Using PBEsol in VASP 6.6.1, we look for the biaxial strain in the (111) plane that brings the volume per atom of Si4Ge3C (P-43m) to 18.2 Å³, within 0.1 Å³. Keep in mind, though, that runs are possible at 0, +1, +2 and +3 % and nowhere in between.

Our opening run at 0 % yields 17.9 Å³. The value so far is too low, and since stretching a crystal usually gives it more volume, the next setting to try is +1 %, which gives 18.2 Å³. That is close enough, and with two runs made the search is finished.